Biaxial strain in the (010) plane as a control on the band gap of Cs2Pb2IBr5 (Cmmm)

The target is a band gap of 2.07 eV for Cs2Pb2IBr5 (Cmmm), within 0.01 eV. We calculate with HSE06@PBE in GPAW to locate the biaxial strain in the (010) plane that gives it. Before these calculations, we relax the crystal structures with PBEsol. Runs are available at -0.8, 0, +0.8 and +1.6 % and at no other setting.

A first calculation at +1.6 % gives 2.11 eV. With the first run at an end setting already too high, the search continues in the one direction left open. It tries 0 % and obtains 2.04 eV. The last two runs define a straight line that hits the target at about +0.69 %. We calculate at the nearest available setting, +0.8 %, which gives 2.07 eV. This falls inside the tolerance, and no further run is needed.